### Selection of crystals of space group Cmc2_1 that contain oxygen by minimum optical phonon frequency

Which of 10 crystals of space group Cmc2_1 that contain oxygen has a minimum optical phonon frequency of 108.5 cm⁻¹, within 5.0 cm⁻¹? The minimum optical phonon frequency is calculated for one candidate at a time with PBEsol in Quantum ESPRESSO. For each candidate, the mean nearest-neighbour distance from earlier calculations is as follows.

```
candidate  mean nearest-neighbour distance (Å)
Si2As2O                                 1.9434
Li2SnO3                                 1.9419
Li2PbO3                                 1.9703
Si2N2O                                  1.6703
Ti2N2O                                  1.8420
Ge2N2O                                  1.7914
Na2SiO3                                 1.8453
Al2O3                                   1.7317
Cu2SiO3                                 1.7101
Li2SiO3                                 1.7248
```

Among crystals of space group Cmc2_1 that contain oxygen, a larger mean nearest-neighbour distance has mostly gone with a lower minimum optical phonon frequency in earlier results. The choice of candidates follows this rule. The first candidate, Li2SiO3, gives a minimum optical phonon frequency of 202.8 cm⁻¹. The value is too high. Li2SnO3 is calculated next, because its mean nearest-neighbour distance of 1.9419 Å is larger. The result is 97.7 cm⁻¹. Since the value is too low, Ti2N2O follows, with its smaller mean nearest-neighbour distance of 1.8420 Å. The result is 106.3 cm⁻¹. This crystal is therefore the one sought, and the search ends.